The question taken up next concerns CeAlSn (I4_1md): which biaxial strain in the (001) plane gives it a density of 6.15 g/cm³, to within 0.01 g/cm³? It is settled by calculations with PET-OMat-S in UPET. Calculations are available at -2.4, -1.6, -0.8 and 0 % and at no other settings.

We begin at -2.4 %, where the calculation yields 6.26 g/cm³.

So far the result is too high. It is known that stretching a crystal usually lowers its density, and this points the search toward -0.8 %. The value there is 6.15 g/cm³. Since this falls within the tolerance, the search is complete.